We have 16 crystals that contain vanadium and want the one whose maximum zone-centre phonon frequency without LO shift is 292 cm⁻¹, give or take 20 cm⁻¹. Each candidate is calculated separately with SevenNet-l3i5 in SevenNet.

For each candidate, the volume per atom is known from earlier work. The table lists them.

```
candidate	volume per atom (Å³)
HfVCN (R3m)	10.464
VWCN (Pmm2)	9.703
ZrVWC2 (R3m)	12.486
HfTi3VN5 (R3m)	9.846
TaNbVC3 (P3m1)	10.676
VPb3 (Pm-3n)	27.076
VMoN2 (Pmm2)	9.484
V7WCN5 (Amm2)	9.988
YVSi2 (Pmc2_1)	17.907
V4AlTe8 (F-43m)	26.651
ZrVW2Si4 (Pm)	14.710
Ta4VN5 (I4/m)	10.543
Ta4VC5 (R-3m)	10.845
Sr2ScVO6 (I4/m)	12.640
V2FeCuO7 (C2)	12.334
NbVC2 (P-6m2)	12.308
```

What helps in picking candidates is that, for crystals that contain vanadium, earlier results mostly pair a larger volume per atom with a lower maximum zone-centre phonon frequency without LO shift.

Starting with YVSi2, the result is 423 cm⁻¹. Too high. A larger volume per atom should help, so V4AlTe8 is next, with a volume per atom of 26.651 Å³, and it gives 279 cm⁻¹. So this crystal is the one, found after two runs.